Tuning the volume per atom of Si4Ge3Sn (Pm) by biaxial strain in the (001) plane

Here we look for the biaxial strain in the (001) plane at which the volume per atom of Si4Ge3Sn (Pm) equals 23.58 Å³, within 0.04 Å³, based on GFN1-xTB calculations in tblite 0.8.0. Runs are available only at the following settings: -1, 0, +1 and +2 %.

The search starts at 0 %, which gives 23.88 Å³.

The value so far is too high. Since stretching a crystal usually gives it more volume, the next setting to try is −1 %, and it gives 23.60 Å³.

This result is close enough to the target of 23.58 Å³, and the search stops after two runs.